**Finding the biaxial strain in the (001) plane that gives Fe2TeSe (P4mm) the maximum atomic spin moment we want**

Our task is to find the biaxial strain in the (001) plane at which Fe2TeSe (P4mm) has a maximum atomic spin moment of 2.489 μB, within 0.005 μB. We shall do this by running r2SCAN+rVV10 calculations in VASP 6.6.1. Note for beginners: the structures were not relaxed with the same method. That step was done beforehand with rev-vdW-DF2. Only the following settings are available for the runs: -3.6, -2.4, -1.2 and 0 %.

At -3.6 %, the first run comes out at 2.436 μB. Because the first run was already at an extreme setting and came out too low, only settings in the other direction remain. We therefore move to -2.4 %, which gives 2.461 μB. The last two runs define a straight line, which crosses the target near -1.1 %. The closest setting on offer is -1.2 %. It gives 2.490 μB. That falls within the tolerance, and the search is complete.